Task: find which of 13 crystals that contain gallium had a maximum zone-centre phonon frequency without LO shift of 231.7 cm⁻¹, within 30.0 cm⁻¹. The maximum zone-centre phonon frequency without LO shift was calculated with GFN1-xTB in tblite, one candidate at a time. For each candidate the volume per atom had been calculated before. The table gives these values.

| candidate | volume per atom (Å³) |
|---|---|
| AlGa2As2P (Cm) | 22.71 |
| Ga4SbAs2P (P-42m) | 24.81 |
| AlGa3SbP3 (R3m) | 23.41 |
| Al3Ga3SbAs5 (Cm) | 23.54 |
| Ga4SbAsP4 (R3m) | 23.65 |
| GaB3AsN3 (Pmm2) | 11.94 |
| Al2Ga4As3P3 (Pm) | 22.61 |
| AlGa7Sb2As6 (R3) | 22.69 |
| Al4GaAs5 (R3m) | 22.14 |
| Ga4SbAs5 (I-4) | 25.23 |
| Ga2In5As6P (R3m) | 26.10 |
| GaB3As2N2 (Cm) | 12.97 |
| Ga3SbAs4 (P3m1) | 25.26 |

Among crystals that contain gallium, a larger volume per atom had mostly gone with a lower maximum zone-centre phonon frequency without LO shift in earlier results. The search was steered by this.

The first crystal calculated was GaB3As2N2, with a result of 1024.9 cm⁻¹. Above target, so the search went to Ga4SbAs2P, whose volume per atom of 24.81 Å³ is larger. Result: 281.0 cm⁻¹. A linear estimate gave a volume per atom of about 25.59 Å³ for the target. Among the remaining crystals, Ga3SbAs4 (25.26 Å³) came nearest. It gave 241.3 cm⁻¹. That matched the target of 231.7 cm⁻¹ within the tolerance, and the search among crystals stopped here.